### Searching crystals that contain selenium for a wanted minimum direct gap

Using r2SCAN in GPAW 26.7.0, I compute the minimum direct gap of one candidate after another among 13 crystals that contain selenium until one is at 3.08 eV to within 0.10 eV. I used structures relaxed beforehand with PBEsol. For each candidate I already have the mean atomic mass:

```
candidate    structure  mean atomic mass (u)
GePb2Se3         P-3m1                 120.7
Sr4SeS3          Pm-3m                  65.7
AlCuSe2          I-42d                  62.1
ZrTiSe4          P-4m2                  75.8
Na3CaYSe4        P-43m                  57.1
KYHf2Se6          Amm2                  95.9
TiAg4Se2S2     P-42_1m                  77.9
SrLi4Se2Br2     P4/mmm                  48.1
MgHgSe2         P6_3mc                  95.7
Zn3SeS2           P3m1                  56.5
Y3CuTeSeS3         P-6                  70.3
Mg3Zn2CdSe6       P3m1                  65.8
GaInCu2Se4         I-4                  78.4
```

Among crystals that contain selenium, a higher mean atomic mass has mostly gone with a smaller minimum direct gap in earlier results, so I let that guide the choice.

1. The first candidate is KYHf2Se6, and its minimum direct gap comes out as 1.25 eV.
2. The result is below the target, so I picked AlCuSe2, with a lower mean atomic mass of 62.1 u. Result: 1.51 eV.
3. That is too low, so next is a crystal with a lower mean atomic mass: SrLi4Se2Br2, at 48.1 u. It gives 3.10 eV.

That matches 3.08 eV within tolerance, so I have my crystal.